The question was which of these 10 crystals of space group R-3 reaches a band gap of 1.0 eV, give or take 0.1 eV. I worked through them one by one with PBEsol in GPAW 26.7.0. Here is the formation energy for each candidate, taken from earlier calculations:

```
candidate     formation energy (eV/atom)
Li3SbSe3                         -0.8418
CrIn6O12                         -1.5597
CdPtCl6                          -0.7077
La4Zr3O12                        -3.5325
Li2NbVS6                         -0.8827
Li2NbBiSe6                       -0.5015
LiBi6Se8                         -0.3166
Ba2Zr2Ti3O12                     -3.1781
Mo6SbTe8                         -0.1883
TiCdB2O6                         -2.4026
```

From what we already know about crystals of space group R-3, a smaller band gap usually comes with a higher formation energy. That guided the next pick.

The first crystal I calculated was Li2NbBiSe6, which gave 0.0 eV. That was too low. I tried CrIn6O12 next, with a formation energy of -1.5597 eV/atom, which is lower, and found 0.9 eV. CrIn6O12 meets the target with 0.9 eV. It took two runs.